**Crystals of space group P-3m1 that contain boron: search for a prescribed volume per atom**

From a set of 9 crystals of space group P-3m1 that contain boron, a crystal with a volume per atom of 8.6 Å³ is sought, with a tolerance of 0.4 Å³. The volume per atom is computed for one candidate at a time using PBE in VASP.

For all candidates, the mean atomic mass is available in advance. The values are as follows.

```
candidate  mean atomic mass (u)
Ca2BF                        27
Nd2GeB                       93
Be2B3                        10
BSi2N                        20
Al2BP3                       26
Ca2B3                        23
ZrTi2B3                      37
SiB5                         14
Mg2B3                        16
```

The selection of candidates is guided by earlier results for crystals of space group P-3m1 that contain boron, in which a higher mean atomic mass mostly goes with a larger volume per atom.

Starting with Be2B3, the result obtained is 8.1 Å³. Since the result falls short of the target, the next candidate should have a higher mean atomic mass. SiB5, at 14 u, is selected and yields 8.7 Å³. This crystal meets the criterion, and no further candidates need to be examined.